Selecting a crystal from crystals of space group Pm by its maximum atomic spin moment

The aim of this numerical experiment is to find, among 10 crystals of space group Pm, one whose maximum atomic spin moment is 2.56 μB within 0.10 μB. The maximum atomic spin moment is calculated with PBEsol in GPAW, one candidate at a time. The starting point is the density of states near the Fermi level of the candidates, taken from earlier calculations and given in the following table.

| candidate | DOS within 0.2 eV of the Fermi level (states/eV per atom) |
|---|---|
| Ti3VO6 | 0.45 |
| Fe3Pt5 | 0.90 |
| CoPd4PtSi3 | 0.46 |
| Fe3Pd5 | 0.82 |
| Co3Ag3Sn2 | 0.98 |
| Fe2CuPtB4 | 0.47 |
| Fe2NiPdB4 | 0.34 |
| Fe2Co2BC | 0.85 |
| Fe3Ni5 | 1.01 |
| Fe2Ni3Pd3 | 1.04 |

Since earlier results for crystals of space group Pm show a larger maximum atomic spin moment mostly accompanying a higher density of states near the Fermi level, this relation serves as a guide in the search. The calculation for Ti3VO6, the first candidate, yields 0.23 μB. This is too low, so the next candidate should have a higher density of states near the Fermi level. We choose Fe2Ni3Pd3, whose density of states near the Fermi level is 1.04 states/eV per atom, and obtain 2.73 μB. The straight line through the last two results hits the target near 1.00 states/eV per atom in density of states near the Fermi level. Of the crystals left, Fe3Ni5 is nearest, with 1.01 states/eV per atom. It comes out at 2.59 μB. This crystal thus meets the target within the tolerance, which concludes the search after three runs.